Using PBEsol as run in Quantum ESPRESSO, calculations are performed for Ba2HfO4 (I4/mmm) at several values of the strain along [001] under uniaxial stress until its mean nearest-neighbour distance lies within 0.0020 Å of 2.2112 Å. The calculations are possible at the settings -3, -2, -1 and 0 % and at no others.

The initial run is made at 0 % and gives 2.2347 Å.

So far the value is too high. Since stretching a crystal usually moves its atoms apart, the next setting should lie on the side that corrects this, and −1 % was chosen. It gave 2.2241 Å.

By a linear estimate from the two most recent runs, the target lies at about −2.2 %. The calculation at the nearest available setting, −2 %, gives 2.2126 Å.

This result lies close enough to the target, so no further runs are needed.